For InAgBr2 (R3m), the question is which pressure gives a band gap of 0.51 eV within 0.07 eV. Each run is a PBEsol calculation in VASP 6.6.1. The entries for this crystal cover 0, 1, 2, 3 and 4 GPa and no other settings.

A first calculation at 0 GPa yields 1.70 eV. A value above the target at the end of the range leaves only one direction open. The run with 1 GPa comes next and gives 1.32 eV. A straight line through the last two runs reaches the target at about 3.1 GPa. The nearest available setting, 3 GPa, gives 0.51 eV. With this run the target of 0.51 eV is reached within the tolerance, after three runs in all.